The task is to find, among 13 crystals that contain antimony, a crystal with an effective electron mass of 0.188 mₑ, within 0.030 mₑ. Each candidate is calculated in turn with LAK in VASP. Before these calculations, all structures had been relaxed with PBE. The table below lists the minimum direct gap for every candidate, taken from earlier calculations.

```
candidate,minimum direct gap (eV)
Al5SbAs3P (R3m),1.301
Al2BSbAs2 (Cm),0.623
Al2GaSb2As (P3m1),0.709
Al5Sb3As2 (I-4m2),1.638
Al2Ga3Sb5 (I-4m2),0.853
Al2InSbAs2 (Cm),1.430
Sr4Sb2O (I4/mmm),1.537
Al4GaIn2Sb7 (Imm2),0.940
TaSbO5 (I4mm),2.373
BiSbAs2O10 (P-1),1.478
Al2GaSbN2 (P2_1),1.564
VBi2SbO8 (I-4),2.896
TaPb2SbS6 (C2/m),0.717
```

In earlier results for crystals that contain antimony, minimum direct gap and effective electron mass mostly rise together: a larger minimum direct gap tends to mean a larger effective electron mass.

The search begins with TaSbO5, which gives 0.881 mₑ. With the result above the target, the next choice is Al5Sb3As2, which has a smaller minimum direct gap of 1.638 eV. Its result is 0.376 mₑ. Drawing a straight line through the two latest results suggests a minimum direct gap of about 1.364 eV. The closest remaining candidate is Al5SbAs3P (1.301 eV), which gives 0.371 mₑ. Since the result is above the target, we pick a crystal with a smaller minimum direct gap, namely Al4GaIn2Sb7 (0.940 eV). It gives 0.070 mₑ. After four runs, the search ends without a match. Judging by the results so far and the rule that guided the search, the crystal we want should have a minimum direct gap between 0.940 eV and 1.301 eV, but none of the untried candidates falls in that range. The closest result came from Al4GaIn2Sb7, at 0.070 mₑ.